Target: a formation energy of −3.0889 eV/atom, within 0.1000 eV/atom, for one of 11 crystals of space group I-4m2. Calculations are done one at a time with r2SCAN+D3(BJ) in the unnamed plane-wave code. From previous calculations, the mean nearest-neighbour distance of each candidate is listed below.

| candidate | mean nearest-neighbour distance (Å) |
|---|---|
| ZnCd2Se2S | 2.497 |
| Cd3TeS2 | 2.594 |
| Cd5S4O | 2.436 |
| YSc2InN4 | 2.244 |
| Zn3TeS2 | 2.393 |
| Zr2SiGeO8 | 1.755 |
| Hf2SiGeO8 | 1.751 |
| Th2SiGeO8 | 1.805 |
| MgHg4S5 | 2.519 |
| MgHg4Te5 | 2.813 |
| Hg3TeS2 | 2.613 |

Earlier results for crystals of space group I-4m2 show that those with a larger mean nearest-neighbour distance mostly have a higher formation energy. This guides the choice.

1. Run 1 is YSc2InN4. Result: −1.5868 eV/atom.
2. The result is above target. Next comes Zr2SiGeO8, whose mean nearest-neighbour distance is smaller at 1.755 Å, and it gives −3.1318 eV/atom.

Close enough to −3.0889 eV/atom, so this crystal is the answer. Stopped after two runs.